**Which pressure gives LaScAl2O6 (P4/mmm) the mean nearest-neighbour distance we want**

At what pressure does LaScAl2O6 (P4/mmm) reach a mean nearest-neighbour distance of 1.982 Å, to within 0.001 Å? I run CHGNet 0.3.0 calculations in the chgnet package to answer that. I can run the calculations at 0, 3, 6 and 9 GPa and at no other settings.

The first run, at 0 GPa, gives 1.999 Å. The value so far is too high. Since pressure usually brings the atoms closer together, I move to 3 GPa, which gives 1.991 Å. Going by a straight line through the last two points, the target lies at about 6.4 GPa. So I take 6 GPa, the nearest setting, which gives 1.982 Å. That result is close enough to 1.982 Å, and the search ends after three runs.